Task: among 11 crystals that contain gallium, find one with an effective hole mass of 0.244 mₑ, within 0.050 mₑ. Method: LDA. Program: VASP 6.6.1. One candidate per run. The structures used here come from a relaxation with PBE. That step came first.

Earlier calculations give the band gap of each candidate. The table lists them.

| candidate | structure | band gap (eV) |
|---|---|---|
| AlGaO3 | R-3 | 3.700 |
| Al2GaB3P6 | Cm | 0.468 |
| Y6AlGaN8 | C2/m | 0.470 |
| Al3GaB2As6 | Cm | 0.307 |
| AlGa3In2N6 | C2/m | 0.514 |
| AlGaSeO6 | P-42_1m | 0.439 |
| Y6GaInN8 | C2/m | 0.776 |
| Y2GaInO6 | P-6m2 | 2.076 |
| Al2Ga2InAs5 | Cm | 0.360 |
| Ga6AsP5 | Cm | 0.567 |
| ScGaAs2 | R3m | 0.595 |

For crystals that contain gallium, earlier results link band gap and effective hole mass. A larger band gap mostly comes with a larger effective hole mass. The choice below follows this.

The search starts with AlGaO3. Result: 1.596 mₑ. Too high. So the next candidate has a smaller band gap. This is Y6GaInN8, at 0.776 eV. Result: 0.640 mₑ. This is too high. The next choice is Al3GaB2As6, whose band gap is smaller, at 0.307 eV. It gives 0.191 mₑ. A straight line through the last two results puts the target at a band gap of about 0.362 eV. Closest among those left is Al2Ga2InAs5 (0.360 eV), which gives 0.072 mₑ. Al2Ga2InAs5 moved the value away from the target, against the rule of thumb. The band gap alone does not decide the result. The search continues. As the result is too low, ScGaAs2 is calculated next, its band gap of 0.595 eV being larger. It yields 0.270 mₑ. The result is within the tolerance. This crystal is the answer. The search took five runs.